## Finding a target elastic constant C13 among crystals that contain oxygen

Task: which of 8 crystals that contain oxygen has an elastic constant C13 of 114.90 GPa, within 1.00 GPa? We calculate the elastic constant C13 with PBEsol+D3(BJ) in SIESTA, one candidate at a time.

For each candidate, the mean nearest-neighbour distance is known from earlier work. Here are the values.

| candidate | structure | mean nearest-neighbour distance (Å) |
|---|---|---|
| ZnSnO3 | R32 | 2.032 |
| Ba2AgSbO6 | I4/m | 2.154 |
| Al2O3 | R-3c | 1.857 |
| LuAl3O6 | R3 | 1.897 |
| GeO2 | rutile | 1.898 |
| Ca2MgO3 | P-3m1 | 2.264 |
| CdSnO3 | R32 | 2.123 |
| In2O3 | R-3c | 2.136 |

Which candidate comes next? For crystals that contain oxygen, earlier results help. A larger mean nearest-neighbour distance there mostly means a lower elastic constant C13.

We start with Ba2AgSbO6. Its elastic constant C13 comes out as 96.89 GPa.

The result is too low. Next comes a crystal with a smaller mean nearest-neighbour distance. We take ZnSnO3 (2.032 Å) and get 115.18 GPa.

The search ends here, after two runs. This is the crystal we looked for.